**Target strain normal to the plane of Si3GeSn4 (R3m) and the biaxial strain in the (0001) plane that yields it**

Using the unnamed code with PBEsol, we locate the biaxial strain in the (0001) plane at which Si3GeSn4 (R3m) reaches a strain normal to the plane of -0.60 % to within 0.06 %. The available settings are limited to -1, -0.5, +0.5 and +1 %.

At -1 %, the first calculation yields 0.70 %. We know that a crystal that is stretched in a plane usually gets thinner across it. As the present value is too high, the search continues with +0.5 % and obtains -0.32 %.

A linear estimate from the last two runs places the target near +0.91 %. We run the closest available setting, +1 %, and obtain -0.60 %. The search therefore ends after three runs, since the result falls within the tolerance.